**Finding the strain along [11-20] under uniaxial stress that gives Li2TaNbO6 (R3) the right volume per atom**

To settle which strain along [11-20] under uniaxial stress yields a volume per atom of 10.483 Å³ for Li2TaNbO6 (R3), within 0.009 Å³, a series of PBEsol calculations was run in VASP 6.6.1. Runs are available at -0.8, 0, +0.8 and +1.6 % and at no other settings.

A first calculation at 0 % yields 10.511 Å³.

It is known that stretching a crystal usually gives it more volume. Since the value found so far is too high, the search shifts accordingly to -0.8 %, where the result is 10.464 Å³. No available setting delivers the target of 10.483 Å³ within the tolerance. It lies between the results of the neighbouring settings -0.8 % and 0 %, of which -0.8 % is closer at 10.464 Å³. Drawing a straight line between those two results suggests the target would be met at around -0.48 %.